Using PBEsol in VASP, the strain along [010] under uniaxial stress is varied until the volume per atom of AlGa3P2N2 (Cm) lies within 0.01 Å³ of 15.13 Å³. Only the settings -2.4, -1.6, -0.8 and 0 % were available for the runs.

The first run, at −2.4 %, gives 15.02 Å³. So far the result is too low, and because stretching a crystal usually gives it more volume, the search moves to −1.6 %. There the calculation gives 15.08 Å³.

The last two runs, joined by a straight line, point to about −0.93 %. The run is made at −0.8 %, the nearest available setting, with a result of 15.13 Å³. Here the target of 15.13 Å³ is met within the tolerance, after three runs in total.